The task is to find the biaxial strain in the (0001) plane at which GaInSb2 (P3m1) has a strain normal to the plane of 0.999 %, within 0.100 %. I use PBEsol in GPAW for the calculations. For this exercise, runs are possible at -2, -1, +1 and +2 % only.

My first run, at +2 %, gives −1.102 %. The value so far is too low. Since a crystal that is stretched in a plane usually gets thinner across it, I know which side to search on, and I try +1 % next. It gives −0.502 %. That step was in the right direction, though too small. At −2 %, further along, I get 1.014 %. Close enough: the search finishes here, after three runs in total.